Of 12 crystals of space group P-3m1, which reaches a density of 7.98 g/cm³, within 0.30 g/cm³? Calculations with PBEsol in VASP answer this, one candidate at a time. The candidates and their known mean atomic mass are as follows.

```
candidate	mean atomic mass (u)
AuPdSn2	135.20
TiAg2S3	59.96
Nb2N	66.61
Be2PbO3	45.54
Mg	24.30
Ge	72.63
Mg2NCl	24.52
ScTaN	79.97
V2N3	28.78
K2AuH3	46.37
MgSn2Se3	83.11
W2N	127.23
```

Earlier results for crystals of space group P-3m1 show that a higher mean atomic mass mostly goes with a higher density. This guides the choice of candidates.

1. For V2N3, the first candidate, the density is 5.76 g/cm³.
2. The result lies below the target, so K2AuH3 is tried next, as its mean atomic mass is higher (46.37 u). It gives 4.75 g/cm³.
3. The rule of thumb fails for K2AuH3, whose result lies further from the target. The mean atomic mass is not the only factor. We are below the target and go to a higher mean atomic mass: the calculation for ScTaN, with a mean atomic mass of 79.97 u, yields 9.64 g/cm³.
4. Following a linear estimate, the target should lie at a mean atomic mass of about 68.56 u. No remaining crystal is closer to this than Nb2N, at 66.61 u. Its result is 8.24 g/cm³.

That is close enough to the target, and this crystal is the one looked for.